I need the biaxial strain in the (0001) plane at which TaNbCo4 (P-6m2) has a mean nearest-neighbour distance of 2.5049 Å, with a tolerance of 0.0005 Å. To find it I ran PBE calculations in VASP at several settings. The settings open to me are -1.6, -0.8, 0, +0.8 and +1.6 %. Nothing in between can be run.

A first calculation at 0 % yields 2.5008 Å. It is known that stretching a crystal usually moves its atoms apart. The value I have is too low, so I stepped to +0.8 % on the appropriate side and obtained 2.5034 Å. A straight line through the last two runs reaches the target at about +1.26 %. The nearest available setting is +1.6 %, which gives 2.5046 Å. The result is within tolerance of the target, so no further runs are needed. Total: three runs.